The task is to find the biaxial strain in the (0001) plane that brings the strain normal to the plane of WN (P6_3/mmc) to -1.241 %, within 0.200 %. Each run uses r2SCAN in VASP. Only the settings -3, -1.5, +1.5 and +3 % are available for this search.

The initial setting is +3 %, and the result is -1.845 %. The current value is too low. It is known that a crystal that is stretched in a plane usually gets thinner across it. This points the search to -1.5 %, and the run there gives 0.876 %.

A straight line through the last two runs reaches the target at about +2.0 %. The nearest available setting is +1.5 %, and it gives -0.893 %. No available setting meets the target of -1.241 %. It lies between the results for the neighbouring settings +1.5 % and +3 %, neither of which comes close enough. The nearer one, +1.5 %, gives -0.893 %, and linear interpolation places the target near +2.0 %.

All runs appear below in the sequence in which they were carried out.

```
strain (%)	normal strain (%)
3	-1.845
-1.5	0.876
1.5	-0.893
```